We want the density of Ti2W3CN4 (P3m1) to be 12.214 g/cm³, within 0.010 g/cm³, and vary the biaxial strain in the (0001) plane to get there. The calculations use PBEsol in GPAW. Possible runs are restricted to the settings -1.5, -1, -0.5 and 0 %.

We start at 0 % and obtain 12.017 g/cm³. Current value: too low. Because stretching a crystal usually lowers its density, the search moves toward -1 %. Result: 12.210 g/cm³. That is close enough to the target 12.214 g/cm³, and the search ends after two runs.